I search for the biaxial strain in the (001) plane that brings the band gap of TaNbO5 (Pmc2_1) to 3.252 eV ± 0.005 eV, calculating with r2SCAN in GPAW. Available settings: -2.25, -1.5, -0.75 and 0 %. Calculations at other settings are not possible.

My first run is at 0 %. It gives 3.189 eV. My first run used the setting at one end of the range, and its result came out too low. That leaves only settings on one side, so I ran −0.75 % next, which gives 3.216 eV. A straight line through the last two runs reaches the target at about −1.75 %. The nearest available setting is −1.5 %, which gives 3.254 eV. This meets the target within the tolerance, which ends the search after three runs.